## Setting the lattice parameter b of NaN3 (C2/m) through the share of Na replaced by K

For NaN3 (C2/m), I look for the share of Na replaced by K at which the lattice parameter b comes to 3.718 Å, within 0.030 Å, using PBEsol in VASP. I can run the calculations at 0, 33.3, 66.7 and 100 % and at no other settings.

Starting at 0 %, I get a value of 3.657 Å. A value below the target came from the very first run, which used an extreme setting. Only the settings on the opposite side are left, and 66.7 % is tried next, giving 3.988 Å.

The target lies between the results at 0 % and 66.7 %, so I try 33.3 %, which lies between them. It gives 3.805 Å. Although 3.718 Å falls between the results for the neighbouring settings 0 % and 33.3 %, neither of them comes within the tolerance, so the search ends without a match. Of the two, 0 % comes closest with 3.657 Å, and interpolating linearly between them puts the target near 14 %.

Here are all of those runs in one table, in the order I made them.

| share replaced (%) | b (Å) |
|---|---|
| 0 | 3.657 |
| 66.7 | 3.988 |
| 33.3 | 3.805 |